This search targets a surface energy of 0.52 J/m² (within 0.01 J/m²) for AlInCu2O4 (P-3m1), varying the thickness of a film with (10-10) faces. All runs use PBE in the unnamed plane-wave code. Runs can be performed at 5.4, 8.1, 10.8 and 13.5 Å, but not at any intermediate setting.

A first run at 10.8 Å gives 0.39 J/m².

Too low so far. To see which way to move, we add a run at 8.1 Å, giving 0.48 J/m².

The last step went the right way but not far enough, so we go on to 5.4 Å, which gives 0.52 J/m².

That result meets the target of 0.52 J/m² within the tolerance, and we stop after three runs.